Tuning the lattice parameter b of CsGaSeO (Pmm2) by pressure

At what pressure does the lattice parameter b of CsGaSeO (Pmm2) reach 3.970 Å, within 0.010 Å? To be settled by SevenNet-l3i5 calculations in SevenNet. We are restricted to 0, 1, 2 and 4 GPa. Any other setting cannot be run.

Began at 0 GPa and got 4.098 Å.

As the value is too high and pressure usually shortens the lattice parameters, the search moves to 1 GPa. This gives 4.031 Å.

From a linear estimate the target lies at about 1.9 GPa. The run at 2 GPa, as near as is available, gives 3.973 Å.

This is close enough to 3.970 Å, so the search ends here, after three runs.